Finding the share of In replaced by Ga that gives ScInN2 (P3m1) a set band gap

At which share of In replaced by Ga does ScInN2 (P3m1) reach a band gap of 1.076 eV, within 0.060 eV? PBEsol calculations in the unnamed code answer this. The calculations can be run at 0, 33.3, 66.7 and 100 % and at no other setting.

Start at 0 %, which gives 0.885 eV. With the extreme setting the value is too low, which leaves settings on one side only. 33.3 % comes next and gives 0.964 eV. A linear estimate puts the target at about 81 %, so 66.7 % is next and gives 1.272 eV. No setting meets the tolerance. 33.3 % and 66.7 % are neighbours whose results bracket 1.076 eV, and the closer one is 33.3 % (0.964 eV). Linear interpolation puts the target near 45 %.